Finding the biaxial strain in the (11-20) plane that gives Hf2S (P6_3/mmc) a chosen density

Using PBE in GPAW 26.7.0, we search for the biaxial strain in the (11-20) plane at which the density of Hf2S (P6_3/mmc) comes to 10.82 g/cm³, allowing a deviation of 0.01 g/cm³. The calculations cover only the settings -0.75, 0, +0.75 and +1.5 %.

A first calculation at 0 % returns 11.01 g/cm³. The value so far is too high. Since stretching a crystal usually lowers its density, the next run moves to +0.75 %, which gives 10.92 g/cm³.

A linear estimate from the last two runs places the target near +1.58 %. We run at +1.5 %, the closest available setting, and obtain 10.82 g/cm³. The result is close enough to the target of 10.82 g/cm³, so no further run is needed.